## Crystals of space group Pmm2 screened for a wanted volume per atom

We searched 12 crystals of space group Pmm2 for one with a volume per atom of 26.94 Å³, within 0.60 Å³. Each candidate was calculated in turn with PBEsol in VASP. The mean atomic mass of each candidate is known and given in the table.

```
candidate   mean atomic mass (u)
Sc2AlIn3N6                  45.4
MoSnPbC                    108.5
TaAlCo5Ru                   75.5
KYSO                        44.0
Sn4TeSe2S                   99.1
SrCaZrTiO6                  36.3
LiBTeS                      44.4
Cu3SbP                      68.7
Cd4Te3Se                   113.9
BaZrHfPbO6                  71.0
Ga5InSb5N                   90.5
In5Ni6Cu                    82.5
```

Among crystals of space group Pmm2, a higher mean atomic mass mostly goes with a larger volume per atom, according to earlier results. This trend guided the search.

We began with SrCaZrTiO6, which gives 13.08 Å³.

The value is too low. The next candidate, Ga5InSb5N, has a higher mean atomic mass of 90.5 u and gives 25.88 Å³.

A straight line through the last two results puts the target at a mean atomic mass of about 95.0 u. Of the remaining candidates, Sn4TeSe2S comes nearest (99.1 u). It gives 26.99 Å³.

This is the crystal that was sought.